Among 14 crystals that contain tin, the aim was a mean nearest-neighbour distance of 2.865 Å to within 0.050 Å. Each candidate was calculated in turn with PBEsol in VASP.

The mean atomic mass was already known for each candidate and is listed below.

```json
[
  {"candidate": "Sr2CaSn3O9", "structure": "P4/mmm", "mean atomic mass (u)": 48},
  {"candidate": "Ti2SnN2O", "structure": "I4mm", "mean atomic mass (u)": 43},
  {"candidate": "HfSn", "structure": "P2_13", "mean atomic mass (u)": 149},
  {"candidate": "Mg4SiSnO8", "structure": "F-43m", "mean atomic mass (u)": 27},
  {"candidate": "InSn", "structure": "P4/mmm", "mean atomic mass (u)": 117},
  {"candidate": "CaSnBi2", "structure": "P4/mmm", "mean atomic mass (u)": 144},
  {"candidate": "TaSnC2", "structure": "P3m1", "mean atomic mass (u)": 81},
  {"candidate": "Si3SnC4", "structure": "Cm", "mean atomic mass (u)": 31},
  {"candidate": "Ge3SnSe2S2", "structure": "Pm", "mean atomic mass (u)": 70},
  {"candidate": "Si2SnPbC2", "structure": "Imm2", "mean atomic mass (u)": 68},
  {"candidate": "Ni2AuSn", "structure": "Cmcm", "mean atomic mass (u)": 108},
  {"candidate": "Si4GeSn2PbO16", "structure": "Cm", "mean atomic mass (u)": 37},
  {"candidate": "MoSn2", "structure": "I4/mmm", "mean atomic mass (u)": 111},
  {"candidate": "Ni4CuAgSn2", "structure": "R-3m", "mean atomic mass (u)": 80}
]
```

For crystals that contain tin, a higher mean atomic mass had mostly come with a larger mean nearest-neighbour distance in earlier results, so the search followed that trend.

1. First, InSn was calculated and gave 3.246 Å.
2. To bring the value down, we picked TaSnC2, with a lower mean atomic mass of 81 u, and obtained 2.112 Å.
3. Following a straight line through the last two points to a mean atomic mass of about 105 u, we chose Ni2AuSn (108 u). The result was 2.588 Å.
4. The linear estimate pointed to a mean atomic mass of about 124 u. Among the remaining candidates, MoSn2 was nearest with 111 u, and it gave 2.880 Å.

That matched the target of 2.865 Å, so the search stopped after four runs.